**Picking one of the films with (001) faces that contain oxygen by its ionisation energy**

Take 15 films with (001) faces that contain oxygen. We look for an ionisation energy of 6.92 eV, with a tolerance of 0.10 eV. We calculate one crystal after another with PBEsol in VASP. The table below lists the mean nearest-neighbour distance for each candidate. These values come from earlier calculations.

<table>
<tr><th>candidate</th><th>crystal structure</th><th>film</th><th>mean nearest-neighbour distance (Å)</th></tr>
<tr><td>ZrTiO4(001)</td><td>P2/c</td><td>10.2 Å</td><td>1.931</td></tr>
<tr><td>ZrGeO4(001)</td><td>I4_1/a</td><td>5.3 Å</td><td>1.834</td></tr>
<tr><td>LiInO2(001)</td><td>I4_1/amd</td><td>7.0 Å</td><td>2.171</td></tr>
<tr><td>GeO2(001)</td><td>P4_12_12</td><td>9.0 Å</td><td>1.722</td></tr>
<tr><td>ZnSnO3(001)</td><td>C2/m</td><td>7.5 Å</td><td>1.953</td></tr>
<tr><td>Ti3V2O10(001)</td><td>–</td><td>7 Å, V at the surface</td><td>1.831</td></tr>
<tr><td>Zr3Ge2O10(001)</td><td>–</td><td>8 Å, Ge at the surface</td><td>1.896</td></tr>
<tr><td>PbO2(001)</td><td>rutile</td><td>5.1 Å</td><td>2.051</td></tr>
<tr><td>SrO(001)</td><td>–</td><td>13 Å, Sr at the surface</td><td>2.507</td></tr>
<tr><td>AgReO4(001)</td><td>I4_1/a</td><td>11.3 Å</td><td>1.872</td></tr>
<tr><td>Ti3S2O4(001)</td><td>–</td><td>7 Å, S at the surface</td><td>2.011</td></tr>
<tr><td>MgTa2O6(001)</td><td>P4_2/mnm</td><td>13.8 Å</td><td>1.928</td></tr>
<tr><td>Ba2ZnO3(001)</td><td>C2/c</td><td>12.4 Å</td><td>2.157</td></tr>
<tr><td>TiO2(001)</td><td>C2/m</td><td>12.5 Å</td><td>1.852</td></tr>
<tr><td>BaGeO3(001)</td><td>P2_12_12_1</td><td>6.4 Å</td><td>1.929</td></tr>
</table>

Earlier results give us a hint for films with (001) faces that contain oxygen. Those with a larger mean nearest-neighbour distance mostly have a lower ionisation energy. We let this guide the choice. First up is Ba2ZnO3(001), which gives 4.16 eV. The result is too low, so the next mean nearest-neighbour distance should be smaller. GeO2(001) has 1.722 Å. It gives 8.08 eV. Draw a straight line through the last two results. It puts the target at a mean nearest-neighbour distance of about 1.851 Å. Of the crystals left, TiO2(001) comes nearest, at 1.852 Å. It gives 6.97 eV. This is close enough to 6.92 eV. So this crystal is the one we wanted.